Looking for the right band gap among crystals that contain oxygen

Goal: find, among 12 crystals that contain oxygen, a crystal with a band gap of 2.2 eV, within 0.1 eV. We run PBEsol in SIESTA on one candidate at a time.

Let's start from what we have: the formation energy of every candidate, known from earlier calculations.

| candidate | formation energy (eV/atom) |
|---|---|
| Mg2Zn3CdO6 (R3) | -1.83 |
| La4BiSbO4 (P4/mmm) | -2.84 |
| Zn3CdO4 (R3m) | -1.40 |
| KNaTaNbO6 (Pmmm) | -2.75 |
| TiTa2VO8 (Cm) | -2.94 |
| La2LuScO6 (P-6m2) | -3.62 |
| ScAl2GaO6 (Imm2) | -2.90 |
| TaAlPb2O6 (P4/mmm) | -2.37 |
| ScAlO3 (P4/mbm) | -3.32 |
| KNaNb2O6 (R3m) | -2.74 |
| Ba3Y2O6 (I4/mmm) | -3.21 |
| Sr2VSbO6 (Fm-3m) | -2.44 |

Here's a helpful pattern: among crystals that contain oxygen, the formation energy and the band gap tend to move in opposite directions. A higher formation energy mostly means a smaller band gap.

We start with La4BiSbO4, and its band gap comes out at 0.0 eV. This is too low. A crystal with a lower formation energy is next. This is La2LuScO6, with a formation energy of -3.62 eV/atom. It gives 3.1 eV. A linear estimate from the last two runs points to a formation energy of around -3.39 eV/atom. So next is ScAlO3, at -3.32 eV/atom, and the result is 2.2 eV. So this is the crystal we were looking for.